Using PBE in VASP 6.6.1, we calculate the density of 13 crystals of two elements one by one until we find a density of 7.56 g/cm³ within 0.30 g/cm³. As a guide we use the mean atomic mass, known for all candidates and listed below.

| candidate | mean atomic mass (u) |
|---|---|
| Ru4Si3 (Pm-3m) | 69.79 |
| ZrRe (R-3m) | 138.72 |
| Pd4Os (P6/mmm) | 123.18 |
| Cu8H (Fm-3m) | 56.60 |
| In2B (R3m) | 80.15 |
| SmNb (CsCl type) | 121.63 |
| KHf3 (Cu3Au type) | 143.64 |
| Ti3H2 (R-3m) | 29.12 |
| MoP3 (Cu3Au type) | 47.22 |
| Al5Ni (P-6m2) | 32.27 |
| Hf2H (R-3m) | 119.33 |
| CuGe (CsCl type) | 68.09 |
| BaNa3 (P6/mmm) | 51.58 |

Among crystals of two elements, a higher mean atomic mass has so far mostly gone with a higher density. This guides the choice of the next candidate. Starting with BaNa3, we find a density of 1.85 g/cm³. As the value falls short of the target, the next candidate is chosen with a higher mean atomic mass. This is SmNb (121.63 u), which yields 8.41 g/cm³. Fitting a straight line to the last two results points to a mean atomic mass of about 112.55 u. The nearest candidate left is Hf2H with 119.33 u, and we find 12.18 g/cm³. For Hf2H the rule of thumb fails, since its result lies further from the target. Other factors besides the mean atomic mass matter, and the search continues. Since the result lies above the target, the next candidate should have a lower mean atomic mass. The choice is CuGe (68.09 u), giving 7.35 g/cm³. After four runs, CuGe gives 7.35 g/cm³ and meets the target, so we stop.